Finding the biaxial strain in the (001) plane that gives Ni3PdSi2Ge2 (Pm) a chosen strain normal to the plane

The question is which biaxial strain in the (001) plane brings the strain normal to the plane of Ni3PdSi2Ge2 (Pm) to 1.13 %, within 0.20 %. Runs with PET-MAD-S 1.6 in UPET are used to find it. Runs could be carried out at -2, -1, +1 and +2 % and at no other setting.

A first calculation is made at +2 %. It yields -2.15 %. The last result was too low. The correction follows from the fact that a crystal that is stretched in a plane usually gets thinner across it. The next run was made at -1 %. This gave 1.17 %. This value is within the tolerance. The search ends after two runs.